Finding the pressure at which Y3AlO6 (R3) has the wanted volume per atom

We want to find the pressure at which the volume per atom of Y3AlO6 (R3) comes to 11.770 Å³, to within 0.040 Å³, using PBEsol calculations in Quantum ESPRESSO. The available settings are 0, 3, 6, 9 and 12 GPa, and any answer must come from this list.

The first run, at 0 GPa, gives 12.484 Å³. Our current value was too high. Physics helps here: pressure lowers the volume per atom. That fixes the side of the next setting, 6 GPa, and the run there gave 12.008 Å³. A straight line through the last two runs reaches the target at about 9.0 GPa. The nearest setting available is 9 GPa, and it gives 11.793 Å³. This lies close enough to the target value of 11.770 Å³, so no further runs are needed.